### Screening of crystals that contain silicon for a target value of mean nearest-neighbour distance

For 10 crystals that contain silicon, the task is to find one whose mean nearest-neighbour distance equals 2.595 Å within 0.010 Å, by calculating the mean nearest-neighbour distance of single candidates in SevenNet 0.13.0 with SevenNet-l3i5.

For guidance, the mean atomic mass of every candidate, known in advance, is tabulated below.

```
candidate	mean atomic mass (u)
Si4Ge6SnPb (C222)	72.84
NiPdPt2Si4 (Pm)	83.45
NiIrSi (half-Heusler)	93.00
ZnSiAsP (R3m)	49.84
ZrHfSi2 (Pmc2_1)	81.47
CdSiAsP (Cc)	61.60
WSiGe (P3_212)	94.85
LiPtSi (half-Heusler)	76.70
Ru4Si3Ge (Pm)	70.15
CdSiO3 (C2/m)	37.70
```

The choice of candidates is guided by earlier results for crystals that contain silicon, in which a higher mean atomic mass mostly goes with a larger mean nearest-neighbour distance.

1. A first calculation for CdSiAsP gave a mean nearest-neighbour distance of 2.385 Å.
2. As the last result is too low, ZrHfSi2, with a higher mean atomic mass (81.47 u), was calculated next and gave 2.599 Å.

This is within the tolerance of the target, so this crystal is the one sought, and the search was ended after two runs.